**Finding the biaxial strain in the (0001) plane that gives CaSc2Si2O8 (P-3c1) the wanted volume per atom**

The goal is a volume per atom of 14.52 Å³ for CaSc2Si2O8 (P-3c1), within 0.02 Å³. We change the biaxial strain in the (0001) plane and calculate the volume per atom with PBE, using Quantum ESPRESSO 7.5. The available settings are -2.4, -1.6, -0.8 and 0 %. No other values can be used.

We start at 0 %. The result is 14.86 Å³.

So far the result is too high. We use a known fact here: stretching a crystal usually gives it more volume. This points to -0.8 %, which gives 14.75 Å³.

A straight line through the last two points crosses the target near -2.47 %. The closest setting we can run is -2.4 %. It gives 14.52 Å³.

We are close enough to 14.52 Å³ now, so we stop. In total we made three runs.

The table below lists all runs in the order in which they were made.

<table>
<tr><th>strain (%)</th><th>volume per atom (Å³)</th></tr>
<tr><td>0</td><td>14.86</td></tr>
<tr><td>-0.8</td><td>14.75</td></tr>
<tr><td>-2.4</td><td>14.52</td></tr>
</table>